**In-plane stress of TiCd2GeO6 (R3) as a function of biaxial strain in the (0001) plane**

This search looks for the biaxial strain in the (0001) plane that gives TiCd2GeO6 (R3) an in-plane stress of -3.5 GPa, with a tolerance of 0.6 GPa. All runs use SevenNet-0 in SevenNet. The available settings are limited to -2, -1, +1 and +2 %.

The run at +2 % comes first and gives 6.0 GPa.

It is known that more stretching needs more tensile stress. The value so far being too high, -1 % was chosen next and gave -3.1 GPa.

The value is close enough to the target, so no further run is needed. The search took two runs.